# Picking from crystals of space group I-42m by isotopically pure lattice thermal conductivity at 300 K

Search among 13 crystals of space group I-42m for an isotopically pure lattice thermal conductivity at 300 K of 92.7 W/(m K), tolerance 3.0 W/(m K). Each candidate run separately with PET-OMat-S in UPET 0.3.1. Known mean atomic mass for each candidate:

```
candidate   mean atomic mass (u)
Si7Ge                      33.65
MgGa2Se4                   68.52
GaAl3As4                   56.29
AlGa2InAs4                 72.62
Ga3InP4                    55.99
Si7Sn                      39.41
MgIn2Se4                   81.40
Cu2ZnSnS4                  54.93
Si7C                       26.08
GaAl3N4                    25.84
MgAl2Se4                   56.31
AlGa2InP4                  50.64
Al3GaSb4                   79.71
```

We pick using a trend seen before in crystals of space group I-42m. Those with a higher mean atomic mass mostly have a lower isotopically pure lattice thermal conductivity at 300 K. The trend is not assumed beyond crystals of space group I-42m.

Run 1 is AlGa2InAs4. Its isotopically pure lattice thermal conductivity at 300 K comes out at 16.6 W/(m K). This is below the target, so a crystal with a lower mean atomic mass is next: Si7C, with 26.08 u. It gives 87.3 W/(m K). Under target, so lower mean atomic mass next. Candidate GaAl3N4, mean atomic mass 25.84 u. Result: 91.4 W/(m K). That matches the target of 92.7 W/(m K). This is the crystal we looked for.